The aim is to find the biaxial strain in the (0001) plane at which the mean nearest-neighbour distance of GeSn3C2 (P6_3mc) comes to 2.267 Å, within 0.001 Å, using r2SCAN calculations in VASP 6.6.1. Calculations can be carried out only at the following settings: -2.25, -1.5, -0.75 and 0 %.

At 0 %, the first run gives 2.270 Å. Because stretching a crystal usually moves its atoms apart, a value that is too high indicates which side to search next. The choice is -1.5 %, giving 2.263 Å. Using a straight line through the last two runs, the estimate is about -0.64 %. The nearest setting, -0.75 %, yields 2.267 Å. That result lies within the tolerance, so the search stops here after three runs.